We want the strain along [0001] under uniaxial stress at which the mean nearest-neighbour distance of SiC (P6_3mc) reaches 1.833 Å, within 0.003 Å. LDA calculations in the unnamed code answer this. The runs exist for -4.5, -3, -1.5 and 0 %, and for no other settings.

Run one uses 0 % and yields 1.874 Å. Here stretching a crystal usually moves its atoms apart. Our result is too high, so −3 % is the sensible next step. It yields 1.841 Å.

The change helps, but too little. The next run goes further, to −4.5 %, and yields 1.826 Å. Two neighbouring settings, −4.5 % and −3 %, enclose the target of 1.833 Å. Still, both results miss the tolerance, and no setting lies between them. We take −4.5 % as the closest, at 1.826 Å. The straight-line estimate for the target is about −3.8 %.